**Determination of the biaxial strain in the (100) plane required for a target mean nearest-neighbour distance in Si5Sn (C2/m)**

The aim was to identify the biaxial strain in the (100) plane at which Si5Sn (C2/m) has a mean nearest-neighbour distance of 2.396 Å, within 0.003 Å. To this end, PET-MAD-S 1.6 calculations were carried out with UPET. The available settings are restricted to -3, -1.5, 0, +1.5 and +3 %.

The search was started at 0 %, where 2.387 Å was found.

The value obtained so far was too low. Since stretching a crystal usually moves its atoms apart, the search moved to +1.5 %, which gave 2.398 Å.

With this value, the target is reproduced within the tolerance, and the search was terminated.

Interpolation between the runs places a value of exactly 2.396 Å at about +1.23 %.